At which thickness of a film with (010) faces does the band gap of YCN (C2/m) come to 0.454 eV? The tolerance is 0.010 eV. To answer this, I ran r2SCAN calculations in VASP 6.6.1. Runs are possible only at the following settings: 3.7, 5.6, 7.4 and 9.3 Å.

The first run, at 7.4 Å, gives 0.487 eV.

So far the value is too high. A single run cannot show the direction. The next run is at 3.7 Å. It gives 0.218 eV.

The target lies between the results at 3.7 Å and 7.4 Å. So the next run is at 5.6 Å, between them. It gives 0.451 eV.

This result is within the tolerance of the target. The search ends here.